This section describes a search for the strain along [1-100] under uniaxial stress that brings the band gap of W3MoTeSe7 (P3m1) to 0.61 eV, within 0.01 eV. All runs use rev-vdW-DF2 in VASP 6.6.1. Calculations are available only at the following settings: 0, +1, +2 and +3 %.

A first calculation is carried out at 0 %. It gives 0.70 eV. At the extreme setting used first, the computed value is too high. The remaining settings lie on a single side, and +1 % is taken next. It gives 0.68 eV. The change was in the correct direction but insufficient. Continuing to +3 % gives 0.54 eV. A straight line through the last two runs reaches the target at about +2.0 %. The nearest available setting is +2 %, which gives 0.61 eV. The deviation from 0.61 eV is within the tolerance. The search is therefore complete after four runs.

All runs discussed in this section are collected in the following table, ordered as they were made.

```
strain (%),band gap (eV)
0,0.70
1,0.68
3,0.54
2,0.61
```